Finding the biaxial strain in the (110) plane that gives C (Ia-3) the wanted volume per atom

At what biaxial strain in the (110) plane does the volume per atom of C (Ia-3) come to 5.74 Å³ (within 0.02 Å³)? To find out, we ran SevenNet-l3i5+D3(BJ) calculations in SevenNet. Runs can only be done at the following settings: -2.4, -1.2, 0, +1.2 and +2.4 %.

Our first run is at 0 %, with a result of 5.51 Å³. Given that stretching a crystal usually gives it more volume, and with the last value too low, the search moves on to +2.4 %. That run gives 5.74 Å³. That lands within the tolerance, so we are done after two runs.